The target was a Debye temperature of 284.5 K, with a tolerance of 30.0 K, and the candidates were 14 crystals of space group Immm. Each run used PBEsol in VASP and covered a single candidate. Earlier calculations had given the volume per atom for every candidate. These values are collected in the following table.

| candidate | volume per atom (Å³) |
|---|---|
| ScTi2N3 | 9.84 |
| K2MgO2 | 17.92 |
| Sc4InN5 | 11.48 |
| SiGe3O8 | 9.02 |
| Li2TiO3 | 8.49 |
| KNi2Sb2P2 | 22.07 |
| Sc3In2N5 | 11.76 |
| Na2TiO3 | 10.57 |
| KAg2Cl3 | 23.01 |
| K2TiO3 | 13.36 |
| TiTa2C3 | 10.64 |
| Si3GeO8 | 8.25 |
| SiGeSn2O8 | 10.37 |
| Zr2AlSi2 | 16.91 |

Among crystals of space group Immm, earlier results showed that the Debye temperature was mostly lower where the volume per atom was larger. The search followed this trend. For the first candidate, Si3GeO8, the calculation gave 1016.8 K. Being too high, the result led to the choice of KNi2Sb2P2, a crystal with a larger volume per atom of 22.07 Å³, which yielded 264.8 K. This crystal met the target within the tolerance, and the search ended after two runs.